Which of the crystals that contain magnesium has the wanted band gap

Calculations with HSE06+D3(BJ) in the unnamed plane-wave code, one candidate at a time, should find which of 10 crystals that contain magnesium has a band gap of 0.8 eV within 0.1 eV. PBEsol provides the relaxed crystal structures that these calculations start from. For every candidate, we already know the mean atomic mass, listed here:

| candidate | structure | mean atomic mass (u) |
|---|---|---|
| MgZnO2 | P3m1 | 30.4 |
| Mg2CdHg3O6 | R3 | 71.6 |
| Mg4Si2GeSnN8 | P1 | 28.5 |
| Sr2MgB2Se6 | C2/m | 63.2 |
| MgCdH3F | Amm2 | 26.5 |
| Sr2MgB2O6 | C2/m | 28.8 |
| Sr2MgB2S6 | C2/m | 37.6 |
| MgSnO3 | R-3 | 38.2 |
| MgZn3Cd2O6 | R3 | 45.1 |
| MgHgH3F | Amm2 | 41.2 |

To choose among the candidates, the search uses what earlier results show for crystals that contain magnesium, namely that a higher mean atomic mass mostly comes with a smaller band gap. The search starts with MgZnO2, whose band gap comes out as 3.5 eV. A higher mean atomic mass should bring the value down, so we try MgZn3Cd2O6 (45.1 u) and find 2.2 eV. A linear estimate from the last two results points to a mean atomic mass near 60.9 u. The closest remaining candidate is Sr2MgB2Se6 (63.2 u), which yields 1.8 eV. The result lies above the target. We therefore turn to Mg2CdHg3O6, whose mean atomic mass of 71.6 u is higher, and obtain 0.7 eV. This crystal is therefore the one the search looks for.